Among 14 crystals that contain cadmium, which one has a formation energy of −1.32 eV/atom, within 0.07 eV/atom? I find out with PBE calculations in the unnamed plane-wave code, one crystal at a time. Here is the mean nearest-neighbour distance of each candidate, as known from previous calculations.

```
candidate,mean nearest-neighbour distance (Å)
ZnCdNi2O4 (Cm),1.99
ZnCdAs4 (F222),2.53
ZnCd3Te2Se2 (P3m1),2.68
Mg3Cd3As4 (P-43m),2.72
Mg2ZnCdO4 (Cm),2.02
Cd2Hg2SeS3 (R3m),2.59
Mg2CdHgSe4 (Pmm2),2.62
Zn3CdSeS3 (Amm2),2.41
CdNi3C (Pm-3m),2.09
ZnCdCu2F8 (Cccm),1.98
HfCdCu2O4 (P-3m1),1.91
SrVCdO4 (I4mm),2.05
Cd2Sn2PbS5 (I4/mmm),2.72
Zn2Cd3Se2S3 (Cm),2.45
```

To pick candidates, I rely on what earlier results show for crystals that contain cadmium: those with a larger mean nearest-neighbour distance mostly have a higher formation energy.

1. I start with Mg3Cd3As4. The calculation gives −0.22 eV/atom.
2. This is too high, so I take a crystal with a smaller mean nearest-neighbour distance next: CdNi3C, whose mean nearest-neighbour distance is 2.09 Å. It gives −0.01 eV/atom.
3. With CdNi3C I am further from the target than before, against the rule of thumb. Mean nearest-neighbour distance is not all that matters here, and I keep searching. I need a lower value, so I go to a crystal with a smaller mean nearest-neighbour distance. For HfCdCu2O4, with 1.91 Å, I get −1.34 eV/atom.

So this crystal is the one I wanted, and I stop here.